Calculations with PBE in GPAW are used to determine the biaxial strain in the (110) plane at which Na2Se (antifluorite) attains a minimum direct gap of 2.04 eV, to within 0.01 eV. All structures had first been relaxed with PBEsol, and the present calculations were carried out on these relaxed structures. The search is confined to the settings -2, -1, 0, +1 and +2 %, since these are the only ones at which a run can be made.

The search opens with a run at 0 %, which gives 2.11 eV. This is too high, and since a single run does not show which way to go, a second run is made at -1 %. It gives 2.13 eV.

This moved away from the target, so we turn to the other side and try +2 %, which gives 1.97 eV. A linear estimate from the last two results places the target at about +0.7 %, so the next run is made at +1 %, the closest setting available, and gives 2.04 eV. This meets the target 2.04 eV within the tolerance, which concludes the search after four runs.